We want to find the pressure at which W2C (Pbcn) has a volume per atom of 11.97 Å³, give or take 0.02 Å³. To do so, we run calculations with PBEsol in the unnamed code. Only the following settings can be computed: -2, 0, 0.3, 0.7, 3, 7.5 and 10 GPa.

We begin at 0.3 GPa, which gives 12.29 Å³. The value so far is too high. Since pressure lowers the volume per atom, the next setting to try is 7.5 GPa, on the side this points to. It gives 12.05 Å³. If the result changed in a straight line, the target would lie at about 9.90 GPa. The run at 10 GPa, the nearest available setting, gives 11.98 Å³. The target of 11.97 Å³ has now been reached closely enough, and the search finishes after three runs.